12 crystals of space group Imm2 are candidates. Goal: maximum zone-centre phonon frequency without LO shift 420 cm⁻¹ within 20 cm⁻¹. The maximum zone-centre phonon frequency without LO shift of each is computed in turn with GFN1-xTB in tblite 0.8.0.

Candidates and their known mean atomic mass:

| candidate | mean atomic mass (u) |
|---|---|
| B5SbP4 | 30.0 |
| Si3GeSn2 | 65.7 |
| Si4GeSn | 50.6 |
| AlB4AsP4 | 26.9 |
| AlGa4As5 | 68.0 |
| W3MoSe2S6 | 83.1 |
| In5SbAs2P2 | 90.8 |
| Al2Ga2InP5 | 46.3 |
| In4BAsP4 | 66.9 |
| Ga2InAsP2 | 65.2 |
| In3As2P | 87.5 |
| GaIn4AsP4 | 72.8 |

Among crystals of space group Imm2, a higher mean atomic mass mostly goes with a lower maximum zone-centre phonon frequency without LO shift, according to earlier results. The search uses this.

Candidate 1, In4BAsP4: maximum zone-centre phonon frequency without LO shift 561 cm⁻¹.

Too high. Next is In3As2P, with the higher mean atomic mass of 87.5 u, giving 326 cm⁻¹.

The last two results, joined by a straight line, place the target near a mean atomic mass of 79.3 u. W3MoSe2S6, with 83.1 u, is closest of those left. Result: 429 cm⁻¹.

This crystal is the one sought. Search complete.